Goal of this workflow: a mean nearest-neighbour distance of 2.2005 Å (within 0.0020 Å) for Sc8AlInN10 (P2/m), reached by adjusting the biaxial strain in the (001) plane. Each run is a PET-MAD-S 1.6 calculation in UPET. The settings available for a run are 0, +1.5, +3 and +4.5 %, and nothing in between.

We start at +3 % and get 2.2302 Å. So far the value is too high, and stretching a crystal usually moves its atoms apart. That points to +1.5 % as the next setting, and it gives 2.2163 Å.

The last two results, joined by a straight line, point to about −0.2 %. Running at the nearest available setting, 0 %, gives 2.2008 Å. The result falls within the tolerance, which completes the search.